A crystal with a shear modulus of 68.7 GPa, within a tolerance of 2.0 GPa, is sought among 12 crystals that contain magnesium. Calculations are performed one crystal at a time, with MACE-MPA-0 in MACE. For each candidate, the volume per atom has been obtained in earlier calculations. These values are listed here.

| candidate | volume per atom (Å³) |
|---|---|
| MgCuO2 (Ama2) | 12.58 |
| MgZn6O7 (C2/m) | 10.11 |
| MgCd2Co3O6 (P3m1) | 13.67 |
| MgZn3Se4 (Pmm2) | 24.57 |
| Mg2ZnCdAgAu (P3m1) | 18.82 |
| Mg2Zn9SnO12 (P31m) | 12.87 |
| MgRh2O4 (spinel) | 11.60 |
| Mg14InSb (P-6m2) | 22.93 |
| MgIn2SnN4 (Pm) | 15.25 |
| KMg2InS4 (I-42m) | 25.91 |
| MgCu2SiSe4 (P-3m1) | 23.82 |
| CaMgTi4O8 (Amm2) | 10.57 |

Earlier results for crystals that contain magnesium show that those with a larger volume per atom mostly have a lower shear modulus. This is used to guide the choice of candidates. A first calculation for MgCd2Co3O6 gave a shear modulus of 25.4 GPa. Being below the target, the result points to a smaller volume per atom. For MgZn6O7 (volume per atom 10.11 Å³), the calculation gave 69.7 GPa. This is within the tolerance of the target, so this crystal is the one sought, and the search was ended after two runs.